In this example we search among 11 crystals that contain germanium. The goal is a density of states near the Fermi level of 0.42 states/eV per atom, within 0.01 states/eV per atom. We run HSEsol calculations in the unnamed code, one candidate after another. For each candidate, the volume per atom has been calculated before. These values are collected below.

| candidate | volume per atom (Å³) |
|---|---|
| Ti2VSi4Ge2 (C222) | 13.65 |
| Ti6Si2Ge (P-62m) | 15.32 |
| Ta6Si2Ge (P-62m) | 16.14 |
| Cu3Ge (P6_3/mmc) | 12.28 |
| Mo6Si2Ge (P-62m) | 14.35 |
| Ti2MoSi4Ge2 (C222) | 13.88 |
| Ti2TaSi4Ge2 (C222) | 14.31 |
| Ti2NbSi4Ge2 (C222) | 14.33 |
| NiGe (Pnma) | 12.79 |
| W6Si2Ge (P-62m) | 14.52 |
| PtSiGe (half-Heusler) | 16.52 |

Here is a useful pattern from earlier results. Among crystals that contain germanium, the density of states near the Fermi level is mostly higher when the volume per atom is larger. This guides the search. Our first choice is Ti2MoSi4Ge2. For it we obtain 0.22 states/eV per atom. The value lies below the target. The next candidate should have a larger volume per atom. Ti6Si2Ge has 15.32 Å³, and it gives 0.42 states/eV per atom. Here we have found the crystal we were looking for. No more candidates need checking.